Finding the strain along [100] under uniaxial stress that gives SiO2 (rutile) a specified maximum zone-centre phonon frequency without LO shift

At which strain along [100] under uniaxial stress does the maximum zone-centre phonon frequency without LO shift of SiO2 (rutile) come to 894.42 cm⁻¹, within 1.00 cm⁻¹? Calculations with PBE, carried out in VASP, are used to answer this. A run may be performed at each of the settings -1.6, -0.8, 0, +0.8 and +1.6 %, but at no other setting.

The first run, at 0 %, gives 905.27 cm⁻¹. As the value exceeds the target and one point gives no direction, a second calculation is carried out at +1.6 %. It yields 894.39 cm⁻¹. The target is thus met within the tolerance, and the search concludes after two runs. An interpolation between the runs places the exact value of 894.42 cm⁻¹ at about +1.596 %.